You wanted to know what biaxial strain in the (10-10) plane brings the density of Nb2AlC (P6_3/mmc) to 6.41 g/cm³, give or take 0.02 g/cm³. I ran PET-OMat-S calculations in UPET 0.3.1 to find out. We can run at -4.5, -3, -1.5 and 0 %, but not at anything in between or beyond those.

The first run, at 0 %, gave 6.30 g/cm³. Because stretching a crystal usually lowers its density, a value that is too low tells you which side of the range to search. I therefore went to -3 % and got 6.55 g/cm³.

Fitting a straight line to the last two runs points to about -1.3 %. The run at -1.5 %, as close to that as the settings allow, gave 6.42 g/cm³. That falls within the tolerance, so no further runs were needed.